**Searching crystals that contain copper for a target density**

Which of 14 crystals that contain copper has a density of 15.18 g/cm³, within 0.40 g/cm³? I calculate the density with PBE in VASP, one candidate at a time.

For all candidates, the mean atomic mass is known in advance:

```json
[
  {"candidate": "CuRe", "structure": "P4/mmm", "mean atomic mass (u)": 124.88},
  {"candidate": "GaNiCuPt", "structure": "F-43m", "mean atomic mass (u)": 96.76},
  {"candidate": "CdCuAg", "structure": "Cmcm", "mean atomic mass (u)": 94.61},
  {"candidate": "SrCuO2", "structure": "Cmcm", "mean atomic mass (u)": 45.79},
  {"candidate": "CuWSe4", "structure": "P-1", "mean atomic mass (u)": 93.88},
  {"candidate": "CuAu4", "structure": "C2/m", "mean atomic mass (u)": 170.29},
  {"candidate": "NaGaInCuO4", "structure": "P3m1", "mean atomic mass (u)": 41.88},
  {"candidate": "Co2Cu", "structure": "C2/m", "mean atomic mass (u)": 60.47},
  {"candidate": "LiYCu4", "structure": "F-43m", "mean atomic mass (u)": 58.34},
  {"candidate": "Mg3Cu3As4", "structure": "P-43m", "mean atomic mass (u)": 56.32},
  {"candidate": "GaCuAg", "structure": "R3m", "mean atomic mass (u)": 80.38},
  {"candidate": "GaCu2BS4", "structure": "I-4", "mean atomic mass (u)": 41.98},
  {"candidate": "Sr2Cd5Cu5", "structure": "P-6m2", "mean atomic mass (u)": 87.92},
  {"candidate": "BaSrCu4O4", "structure": "I-4m2", "mean atomic mass (u)": 54.31}
]
```

Earlier results for crystals that contain copper show that those with a higher mean atomic mass mostly have a higher density. I used this to choose among the candidates. Starting with GaCu2BS4, I obtain a density of 4.19 g/cm³. The result is too low. I move to a higher mean atomic mass and try CuRe (124.88 u), which gives 15.29 g/cm³. It matches the target of 15.18 g/cm³, so the search ends with this crystal.